I looked for a crystal among 15 crystals that contain calcium whose formation energy is −2.37 eV/atom to within 0.10 eV/atom, computing one at a time with PBEsol in GPAW.

The volume per atom of every candidate is already known from previous calculations:

| candidate | volume per atom (Å³) |
|---|---|
| CaPt3O6 (Cmmm) | 11.754 |
| CaTl2Si2 (P4mm) | 28.427 |
| CaTiN2 (I-42d) | 14.050 |
| CaGa2Se4 (I-4) | 25.545 |
| CaTi2SnO6 (P4/mmm) | 11.657 |
| Ca2TaBiO6 (Fm-3m) | 15.016 |
| CaAuAs (P6_3/mmc) | 21.953 |
| Ca3La3Sn2 (Pmmm) | 30.660 |
| CaGa2 (I4_1/amd) | 22.361 |
| Ca2HgSb (Heusler) | 26.977 |
| CaZr2PbO6 (Pmm2) | 14.107 |
| Ca3Ag3As2P (P-62m) | 20.167 |
| CaZrCo2O6 (P4/mmm) | 9.801 |
| Ca4Mg7Zn (Amm2) | 26.371 |
| BaCa3O (Pm-3m) | 29.280 |

For crystals that contain calcium, previous calculations show volume per atom and formation energy mostly rising together: a larger volume per atom, a higher formation energy. The choice follows from that.

Starting with CaGa2Se4: −0.94 eV/atom.

Above the target. A smaller volume per atom is tried with CaZr2PbO6 (14.107 Å³), which gives −2.91 eV/atom.

Joining the last two results by a straight line, the target falls at a volume per atom of about 17.242 Å³. Next is Ca2TaBiO6, at 15.016 Å³: −2.31 eV/atom.

This crystal fits, so the search stops.